We want the strain normal to the plane of Hf5NbN6 (P-3m1) at −0.412 %, within 0.090 %. Calculations with PET-OMAD-S in UPET 0.3.1 tell us which biaxial strain in the (0001) plane achieves this. We restrict the search to -1, -0.5, +0.5 and +1 %, since these are the only settings at which a run is possible.

A first calculation at +1 % gives −0.905 %. The value so far is too low. Since a crystal that is stretched in a plane usually gets thinner across it, we move to +0.5 %, which gives −0.433 %. This is within the tolerance, so the search stops here.